**Which of the crystals of two elements has the wanted mean nearest-neighbour distance?**

Which crystal has a mean nearest-neighbour distance of 2.822 Å, within 0.020 Å? There are 10 crystals of two elements to choose from. We calculate the mean nearest-neighbour distance for one at a time, with revTPSS in VASP 6.6.1. The mean atomic mass of each candidate is already known. It is listed below.

| candidate | structure | mean atomic mass (u) |
|---|---|---|
| TaW3 | P2/m | 183.12 |
| Zr2Rh | I4/mcm | 95.12 |
| PtSb4 | Ccce | 136.42 |
| Mg3As2 | P-3m1 | 44.55 |
| TiMn2 | P6_3/mmc | 52.58 |
| SrSi2 | P4_132 | 47.93 |
| CaGe2 | I4/mmm | 61.78 |
| ZrTe | NiAs type | 109.41 |
| LiSb2 | Pa-3 | 83.49 |
| SiC7 | P-43m | 14.02 |

What do earlier results tell us? For crystals of two elements, the mean nearest-neighbour distance is mostly larger when the mean atomic mass is higher. We pick candidates with this in mind.

For SrSi2, the first candidate, we get 2.676 Å.

This is too low. So we pick a crystal with a higher mean atomic mass: CaGe2, with 61.78 u. It gives 2.840 Å.

This crystal is the one we were looking for.